The question taken up next concerns In2CuAgSe2S2 (P-4): which biaxial strain in the (100) plane gives it a mean nearest-neighbour distance of 2.450 Å, to within 0.001 Å? It is settled by calculations with PBE in GPAW 26.7.0. Calculations are available at -1.6, -0.8, 0, +0.8 and +1.6 % and at no other settings.

We begin at +1.6 %, where the calculation yields 2.465 Å.

So far the result is too high. It is known that stretching a crystal usually moves its atoms apart, and this points the search toward +0.8 %. The value there is 2.462 Å.

Fitting a straight line to the last two runs gives an estimate of about -2.40 % for the target. With -1.6 % as the nearest available setting, the result is 2.450 Å.

The target of 2.450 Å is thereby met within the tolerance, after three runs in all.